# Finding the biaxial strain in the (001) plane that gives SrCaF4 (P4/mmm) the wanted volume per atom

Problem: at which biaxial strain in the (001) plane does the volume per atom of SrCaF4 (P4/mmm) reach 14.58 Å³, to within 0.03 Å³? We answer this with r2SCAN calculations in the unnamed code. Keep in mind that calculations are available only at -3, -2, -1 and 0 %, so the answer has to be one of these settings.

We start at 0 % and obtain 14.78 Å³.

So far the result is too high. Recall that stretching a crystal usually gives it more volume. Following that, we try -1 % next and obtain 14.58 Å³.

The target is met within the tolerance, and the search is complete.